# The longitudinal speed of sound across crystals that contain niobium and the search for a target value

We search 12 crystals that contain niobium for one with a longitudinal speed of sound of 4.78 km/s to within 0.10 km/s. Candidates are calculated one after another using SevenNet-0 in SevenNet.

For each candidate, the mean nearest-neighbour distance from earlier calculations is given in the table below.

```
candidate          mean nearest-neighbour distance (Å)
ZrNbCrN3 (Imm2)                                  2.134
YNbPt2 (Amm2)                                    2.766
KLiNb2Se4 (P-3m1)                                2.723
Hf3NbAl12 (Im-3m)                                2.862
NbFe6Si6 (P6/mmm)                                2.396
Zr3NbO8 (R-3m)                                   2.198
Hf2Nb2CrN5 (R3m)                                 2.185
Ca2TiNbO6 (Pmm2)                                 2.045
Zr2HfNbO8 (Cm)                                   2.060
NbVSi4 (C2/m)                                    2.591
NbCo3Rh3W (P-4m2)                                2.627
NbSb3O10 (Cm)                                    1.977
```

For crystals that contain niobium, earlier results indicate that the longitudinal speed of sound is mostly lower when the mean nearest-neighbour distance is larger. The search makes use of this.

We start with Zr3NbO8, which gives 7.40 km/s. The result lies above the target. Moving to a larger mean nearest-neighbour distance, we calculate Hf3NbAl12 (mean nearest-neighbour distance 2.862 Å) and find 4.84 km/s. This crystal matches the target of 4.78 km/s within the tolerance and is the one that was looked for.